Exercise: at which pressure does the band gap of MgZn2O3 (P3m1) reach 1.27 eV, within 0.01 eV? We answer this with calculations using PBE in FLEUR MaX-R8.1. The runs can be done at 0, 2, 4 and 6 GPa. No other settings are possible.

First, a run at 6 GPa. This gives 1.33 eV. Step 2. The value from the first run is too high. That run used an end setting, so all remaining settings lie on one side of it. We take 4 GPa next. The result is 1.30 eV. By a linear estimate, the target is reached at about 2.0 GPa. We take 2 GPa, the nearest setting. The run gives 1.27 eV. This is within the tolerance, so the search ends.